Which shear strain between [100] and [010] gives Tl2BiSbS4 (C2/m) a mean nearest-neighbour distance of 2.852 Å, within 0.002 Å? Calculations with PBEsol, carried out in SIESTA, settle this. Calculations are available only at 0, +1.5, +3 and +4.5 %.

The first setting tried is 0 %. It gives 2.878 Å. The first run used an extreme setting, and its value was too high. Only settings on one side therefore remain. The next run uses +3 %. It gives 2.857 Å. Since the last step fell short, the setting is pushed further to +4.5 %. The result is 2.845 Å. A linear interpolation between the results for +3 % and +4.5 % reaches the target of 2.852 Å at about +3.6 %. That point lies between two available settings. Neither of them meets the tolerance. The closest result is 2.857 Å, for +3 %.